## Finding the biaxial strain in the (001) plane that gives AlH3O3 (P2_12_12_1) a wanted minimum direct gap

Question: what biaxial strain in the (001) plane gives AlH3O3 (P2_12_12_1) a minimum direct gap of 5.88 eV, within 0.03 eV? Runs at several settings with PBE in VASP answer it. The calculations are limited to -2, -1, 0, +1 and +2 %, and no other settings are possible.

Starting at 0 %, the value comes out as 5.76 eV.

That is lower than wanted, but from one run the direction is unclear. A run at +1 % gives 5.61 eV.

A linear estimate through the two latest runs points to about -0.8 %. Taking the nearest setting, -1 %, we obtain 5.88 eV.

Since this lies within the tolerance, the setting is accepted and the search ends.